Tuning the band gap of MgAlGaO4 (R3m) by biaxial strain in the (11-20) plane

The aim was to find the biaxial strain in the (11-20) plane at which the band gap of MgAlGaO4 (R3m) came to 2.835 eV, within 0.010 eV. The runs used PBEsol in VASP 6.6.1. Only a fixed set of settings was available for the simulations: -1.2, 0, +1.2 and +2.4 %.

The initial run was made at 0 % and gave 2.928 eV.

Too high, and with only one point the direction was unknown. A second run at -1.2 % gave 2.992 eV.

Drawing a straight line through the two latest results suggested about +1.7 %. The nearest setting, +1.2 %, gave 2.837 eV.

With that, the target of 2.835 eV was met, and the search stopped.